### Target electron affinity search in films with (110) faces

Sought here is a crystal among 12 films with (110) faces with an electron affinity of 5.412 eV, within 0.100 eV. Values come from PBE+D4 in CP2K, one candidate at a time. Relaxation of the structures had been done with PBE ahead of these runs.

The band gap of each candidate is known from earlier calculations, as listed below.

| candidate | crystal structure | film | band gap (eV) |
|---|---|---|---|
| BaO(110) | rock salt | 9.9 Å | 1.4 |
| InCuSe2(110) | I-42d | 6.2 Å | 0.9 |
| NaC(110) | I4_1/acd | 7.2 Å | 3.3 |
| ZnO(110) | zinc blende | 9.8 Å | 1.2 |
| InN(110) | zinc blende | 10.7 Å | 0.4 |
| ZnHgO2(110) | Cmmm | 6.1 Å | 0.2 |
| AlN(110) | rock salt | 10.1 Å | 1.1 |
| BaSrCl2F2(110) | Imma | 4.3 Å | 5.5 |
| InAs(110) | zinc blende | 6.5 Å | 0.5 |
| AlAs(110) | zinc blende | 4.1 Å | 2.0 |
| CuInS2(110) | I-42d | 3.9 Å | 1.3 |
| AlHO2(110) | Pnma | 6.9 Å | 3.1 |

Among films with (110) faces, earlier results show that a larger band gap mostly goes with a smaller electron affinity, and the choice follows this. First up: ZnO(110), with an electron affinity of 4.858 eV. Below target, so the search moves to a smaller band gap: InN(110) at 0.4 eV gives 4.803 eV. The result for InN(110) moved away from the target, against the rule of thumb, so band gap is not all that counts. The search goes on. With the value too low, ZnHgO2(110) is tried next for its smaller band gap of 0.2 eV. Result: 5.346 eV. This crystal is the one sought, matching 5.412 eV. The search ends after three runs.